Here the search runs over 15 crystals that contain tin: the aim is a band gap of 4.485 eV, within 0.200 eV, and each candidate is calculated on its own with LAK in VASP 6.6.1.

The candidates and their known values of mean atomic mass are these:

| candidate | structure | mean atomic mass (u) |
|---|---|---|
| Ni3Sn | Fm-3m | 73.7 |
| CsSnBr3 | Pnma | 98.3 |
| Hf3SnO8 | C222 | 65.2 |
| Rh7Sn | Fm-3m | 104.9 |
| Zn4SiSnO8 | F-43m | 38.3 |
| SnPb2S3 | P-3m1 | 104.9 |
| Fe2IrSn | F-43m | 105.7 |
| GeSn | zinc blende | 95.7 |
| Si4Ge7Sn3 | R3m | 69.8 |
| MgSnN2 | R3m | 42.8 |
| Cs2SnCl6 | Fm-3m | 66.4 |
| SnPbSbP | R3m | 119.7 |
| Si2Ge3Sn | Cm | 65.5 |
| Si3SnO8 | C2/m | 27.6 |
| Ba2NbSnO6 | P4/mmm | 58.2 |

Looking at earlier results for crystals that contain tin, a higher mean atomic mass generally comes with a smaller band gap. This trend, limited to crystals that contain tin, shapes the search.

The first candidate is Rh7Sn, with a band gap of 0.000 eV. The result falls short, pointing to a crystal with a lower mean atomic mass. We take Zn4SiSnO8, at 38.3 u, and obtain 2.180 eV. The last result is too low. Going to a lower mean atomic mass means Si3SnO8, with 27.6 u, and its result is 4.496 eV. That settles it: this is the crystal that meets the target of 4.485 eV.